# Selection by extinction coefficient at 589 nm among crystals that contain aluminium

The extinction coefficient at 589 nm of 11 crystals that contain aluminium is computed candidate by candidate at the PBEsol level in VASP until a value of 0.497 within 0.020 is obtained. The band gap of each candidate, as known from earlier calculations, is listed in the following table.

```
candidate            band gap (eV)
LaYAl2O6 (P-3m1)               3.4
AlAgSe2 (Amm2)                 0.0
Al2Te3 (I4_1md)                1.6
AlGaAg2Se4 (I-4)               0.6
Sc2AlAg3O6 (C2/m)              2.0
AlCuS2 (P6_3/mmc)              1.3
AlCuS2 (Pmn2_1)                0.4
Al7InN8 (P-3m1)                3.7
Al2Ga3InSb3As3 (P1)            0.0
Al6As5N (P31m)                 0.7
Li2AlGaSe4 (I-4)               2.5
```

For crystals that contain aluminium, it is known from earlier results that the extinction coefficient at 589 nm is mostly lower where the band gap is larger. This relation is applied when candidates are chosen. Sc2AlAg3O6 is calculated first and gives 0.000. Since this result is too low, a crystal with a smaller band gap is selected next: AlCuS2 (Pmn2_1), with 0.4 eV, which gives 0.329. A smaller band gap is sought next because the value is too low, and AlAgSe2, with a band gap of 0.0 eV, gives 0.486. This crystal is therefore the one sought, and the search was ended after three runs.